I wanted to find the thickness of a film with (11-20) faces at which GaP (wurtzite) has a mean nearest-neighbour distance of 2.315 Å, give or take 0.002 Å, and used SevenNet-l3i5 in SevenNet to get there. Runs are only possible at 3.8, 7.7, 11.5 and 15.3 Å, so I'll stick to those.

At 7.7 Å the first calculation gives 2.340 Å. The value is above the target, and with a single point I can't tell the direction, so I tried 11.5 Å next, which gives 2.352 Å. That moves the value the wrong way, so I went to 3.8 Å instead. The result is 2.315 Å. That is within the tolerance, so I stopped there.

To sum up, here is each run in the sequence I carried them out:

| thickness (Å) | mean nearest-neighbour distance (Å) |
|---|---|
| 7.7 | 2.340 |
| 11.5 | 2.352 |
| 3.8 | 2.315 |